# Looking through crystals of space group R3 for a given minimum direct gap

The task is to find, among 12 crystals of space group R3, one with a minimum direct gap of 3.307 eV (within 0.090 eV). Candidates are calculated one by one using revTPSS in VASP 6.6.1. The geometries used here had been relaxed with PBE first. The candidates and their known mean atomic mass are as follows.

<table>
<tr><th>candidate</th><th>mean atomic mass (u)</th></tr>
<tr><td>ScAl2InO6</td><td>30.97</td></tr>
<tr><td>LaFe2BiO6</td><td>55.56</td></tr>
<tr><td>AlGa3O6</td><td>33.21</td></tr>
<tr><td>AlGaIn2O6</td><td>42.23</td></tr>
<tr><td>Li2HfWO6</td><td>47.22</td></tr>
<tr><td>GaIn2BiO6</td><td>60.43</td></tr>
<tr><td>Li2GeTeO6</td><td>31.01</td></tr>
<tr><td>Li2PbTeO6</td><td>44.47</td></tr>
<tr><td>Mg2TiGeO6</td><td>26.51</td></tr>
<tr><td>Li2SnTeO6</td><td>35.62</td></tr>
<tr><td>ScFe2BiO6</td><td>46.16</td></tr>
<tr><td>Li2WSnO6</td><td>41.24</td></tr>
</table>

The choice is guided by earlier results for crystals of space group R3. There, crystals with a higher mean atomic mass mostly had a smaller minimum direct gap. For Li2WSnO6, the first candidate, the calculation gives 3.000 eV. That is below the target. A crystal with a lower mean atomic mass should help, so Li2SnTeO6 (35.62 u) is next, giving 2.014 eV. Against the rule of thumb, Li2SnTeO6 ends up further from the target. The mean atomic mass is not the only thing that matters here. Since the result is too low, we turn to Mg2TiGeO6, which has a lower mean atomic mass (26.51 u). It gives 3.364 eV. This is the one. No further candidates are needed.